### Selecting a crystal by its shear modulus from among crystals of space group P-4m2

Calculations with PBEsol in the unnamed code are used to identify which of 12 crystals of space group P-4m2 has a shear modulus of 20.68 GPa, to within 2.00 GPa. They are done one candidate at a time.

The table below lists the volume per atom of every candidate, taken from earlier calculations.

| candidate | volume per atom (Å³) |
|---|---|
| Zr2GaSb3 | 21.89 |
| Zn2SeS | 20.74 |
| TaW7 | 16.15 |
| Al3CuAs2Se2 | 22.05 |
| Ti2Al2Cu2PtIr | 13.93 |
| ZnSiP2 | 18.67 |
| ZnCdSe2 | 25.10 |
| GaInAsP | 23.95 |
| Al3CuP2Te2 | 23.44 |
| SiGe3 | 22.01 |
| Al3CuP2S2 | 19.24 |
| NiPd2RuGe2 | 14.12 |

The choice is guided by earlier results for crystals of space group P-4m2, which show that those with a larger volume per atom mostly have a lower shear modulus. For Al3CuP2S2, taken first, the result is 39.41 GPa. The result exceeds the target. The next candidate therefore has a larger volume per atom: Zr2GaSb3 (21.89 Å³), which gives 71.09 GPa. Against expectation, the result for Zr2GaSb3 is further from the target than before. Other factors besides the volume per atom must play a role. We continue. Since the value lies above the target, ZnCdSe2 follows, with its larger volume per atom of 25.10 Å³. It yields 20.75 GPa. This crystal is therefore the one that was sought, and the search ends here.